Which of 8 crystals of space group Pm that contain oxygen has a band gap of 2.772 eV, within 0.200 eV? Each candidate is calculated in turn. The calculations use rSCAN in VASP. Before these calculations, the structures had been relaxed with PBE. Known values of the mean atomic mass for the candidates are these.

\begin{tabular}{lr}
\hline
candidate & mean atomic mass (u) \\
\hline
ScAl3O6 & 22.19 \\
Si2GeSnO8 & 31.29 \\
Ta3S2O2 & 91.28 \\
Ta3Nb3S4O4 & 72.41 \\
YAl3O6 & 26.58 \\
Al3BiO6 & 38.59 \\
Nb3S2O2 & 53.55 \\
Al3GaO6 & 24.67 \\
\hline
\end{tabular}

Earlier results for crystals of space group Pm that contain oxygen show a trend. Those with a higher mean atomic mass mostly have a smaller band gap. This guides the choice. The rule applies only to crystals of space group Pm that contain oxygen. The opening candidate is ScAl3O6, with a result of 3.484 eV. Too high. The next pick is Si2GeSnO8, whose mean atomic mass is higher, at 31.29 u. The result is 2.656 eV. That is the crystal looked for. No further candidates are needed.